We look for an effective electron mass of 0.288 mₑ, within 0.009 mₑ, among 8 crystals that contain germanium. Each candidate is calculated in turn with mBJ in VASP 6.6.1. All structures used here come from an earlier relaxation with rev-vdW-DF2. Earlier calculations give the following values of minimum direct gap for the candidates.

```
candidate        minimum direct gap (eV)
ZnGeO2 (Cmc2_1)                    3.231
Ge3SO6 (P2_1/m)                    4.207
GePbO2 (Cm)                        1.902
GeSnS2 (Pma2)                      1.010
Ge2TeS (R3m)                       0.794
GeSnS2 (P4mm)                      0.806
GeSnS4 (P-3m1)                     1.830
GeSn3O4 (C2/m)                     1.182
```

Earlier results for crystals that contain germanium show that those with a larger minimum direct gap mostly have a larger effective electron mass. This guides the choice of the next candidate.

We start with Ge3SO6. Its effective electron mass comes out as 1.579 mₑ. The result is too high. We move to a crystal with a smaller minimum direct gap, Ge2TeS (0.794 eV), which gives 0.288 mₑ. That matches the target 0.288 mₑ within the tolerance, and the search ends after two runs.